**Selection of films with (11-20) faces by ionisation energy**

The target is an ionisation energy of 9.3 eV, with a tolerance of 0.1 eV. The candidates are 11 films with (11-20) faces. The ionisation energy comes from PBEsol calculations in SIESTA, one crystal at a time. r2SCAN was used for the preceding structure relaxation.

Earlier calculations provide these values of the band gap:

<table>
<tr><th>candidate</th><th>crystal structure</th><th>film</th><th>band gap (eV)</th></tr>
<tr><td>AlGa3InP5(11-20)</td><td>R3m</td><td>3.9 Å</td><td>1.982</td></tr>
<tr><td>SiC(11-20)</td><td>wurtzite</td><td>6.2 Å, H-capped</td><td>3.295</td></tr>
<tr><td>ScGaN2(11-20)</td><td>P3m1</td><td>10.1 Å</td><td>1.969</td></tr>
<tr><td>Ga4BSb2As3(11-20)</td><td>R3m</td><td>4.0 Å</td><td>1.389</td></tr>
<tr><td>Al2In2P3N(11-20)</td><td>P3m1</td><td>7.7 Å</td><td>1.201</td></tr>
<tr><td>MgZn4SeS4(11-20)</td><td>R3m</td><td>3.9 Å</td><td>3.159</td></tr>
<tr><td>Al2SbP(11-20)</td><td>P3m1</td><td>18.4 Å</td><td>0.695</td></tr>
<tr><td>In3AsP2(11-20)</td><td>P3m1</td><td>4.2 Å</td><td>1.802</td></tr>
<tr><td>KAsF6(11-20)</td><td>R-3</td><td>11.1 Å</td><td>5.294</td></tr>
<tr><td>GaIn4As5(11-20)</td><td>R3m</td><td>4.2 Å</td><td>1.678</td></tr>
<tr><td>MgPbSeS(11-20)</td><td>P-6m2</td><td>9.9 Å</td><td>1.070</td></tr>
</table>

Among films with (11-20) faces, those with a larger band gap mostly have a higher ionisation energy. The search uses this as a guide.

First candidate: Al2In2P3N(11-20), with an ionisation energy of 5.3 eV. The value falls short. Moving to a larger band gap, the next candidate is SiC(11-20) (3.295 eV). It gives 5.3 eV. The result is below the target. The next candidate should have a larger band gap. KAsF6(11-20), at 5.294 eV, gives 9.3 eV. This crystal is the match. The search took three runs.